Finding a crystal with a given maximum zone-centre phonon frequency without LO shift among crystals that contain titanium

The search covers 11 crystals that contain titanium. The goal is a maximum zone-centre phonon frequency without LO shift within 10 cm⁻¹ of 395 cm⁻¹, computed with PET-OMat-S in UPET 0.3.1 for one candidate after another. The following table gives the mean atomic mass, already known, for each candidate.

| candidate | structure | mean atomic mass (u) |
|---|---|---|
| ZrHf2TiSi4 | Pmm2 | 76 |
| ZrTiTaN3 | P3m1 | 60 |
| TiTaAl2C4 | C2/m | 41 |
| TiNbMoC2 | R3m | 52 |
| TiSb | NiAs type | 85 |
| Ti2VCN2 | I4/mmm | 31 |
| Ti6AlGaC2 | P4/mmm | 41 |
| TiNiSiGe | Pm | 52 |
| ZrTi2TaSi6Ge2 | C2 | 57 |
| Ti2VNiSi4 | Pm | 40 |
| TiRuCN | P3m1 | 44 |

Earlier results for crystals that contain titanium show that those with a higher mean atomic mass mostly have a lower maximum zone-centre phonon frequency without LO shift. This guides the choice.

1. For TiSb, the first candidate, the calculated maximum zone-centre phonon frequency without LO shift is 237 cm⁻¹.
2. The result lies below the target. A crystal with a lower mean atomic mass comes next, ZrHf2TiSi4 (76 u), and gives 359 cm⁻¹.
3. Since the value falls short of the target, we pick ZrTiTaN3, with a lower mean atomic mass of 60 u. Its result is 538 cm⁻¹.

No untried candidate has a mean atomic mass between 60 u and 76 u, which is where the results and the search rule place the wanted crystal. The search therefore stops here. Of all results, the one for ZrHf2TiSi4 came closest, with 359 cm⁻¹.